This section traces a search for the biaxial strain in the (100) plane at which the minimum direct gap of YVO4 (I4_1/amd) equals 3.432 eV, within 0.006 eV, based on SCAN calculations performed in VASP 6.6.1. Structural relaxation had been carried out beforehand with HSE06, and these structures were used without change. Calculations are available only at the following settings: -2, -1, 0, +1 and +2 %.

Starting at +1 %, the result is 3.322 eV.

The value is too low, but with only one point the direction is unclear. A run at 0 % gives 3.349 eV.

The last two runs, joined by a straight line, point to roughly -3.1 %. At -2 %, the closest setting available, the value is 3.430 eV.

With the result now inside the tolerance, the search ends. It required three runs in all.